This memo covers a search through 12 crystals of four elements for a longitudinal speed of sound of 5.7 km/s, with a tolerance of 0.1 km/s. I run PBEsol calculations in VASP on one candidate at a time.

The candidates and their mean nearest-neighbour distances, taken from earlier calculations, are listed below.

| candidate | structure | mean nearest-neighbour distance (Å) |
|---|---|---|
| SrCaC2O6 | R-3 | 1.52 |
| Al2GaBAs4 | Pmm2 | 2.34 |
| GaIn2AsP2 | P3m1 | 2.49 |
| Al2CuAuSe4 | I-4 | 2.43 |
| Cd2SnPbP4 | I-4 | 2.54 |
| La2SnPbO6 | R-3 | 2.18 |
| Sc2Al2InN5 | C2/m | 2.10 |
| TiAlCoRh | P4mm | 2.53 |
| YScIn2N4 | Pmm2 | 2.29 |
| K2Na2PCl | Pmn2_1 | 2.97 |
| CaSnPbCl6 | P312 | 2.77 |
| AlGaIn2P4 | P3m1 | 2.41 |

Earlier results for crystals of four elements show that those with a larger mean nearest-neighbour distance mostly have a lower longitudinal speed of sound. This relation guides the choice among the candidates.

The first candidate is YScIn2N4, with a longitudinal speed of sound of 6.8 km/s.

Since the result is above the target, I picked a crystal with a larger mean nearest-neighbour distance: Cd2SnPbP4, at 2.54 Å. It gives 4.2 km/s.

The straight line through the last two results meets the target near a mean nearest-neighbour distance of 2.40 Å, so I ran AlGaIn2P4, whose mean nearest-neighbour distance of 2.41 Å is the closest left. It gives 5.5 km/s.

Below the target, so next comes Al2GaBAs4, whose mean nearest-neighbour distance is smaller at 2.34 Å. It gives 5.7 km/s.

That matches the target of 5.7 km/s, and the search ends after four runs.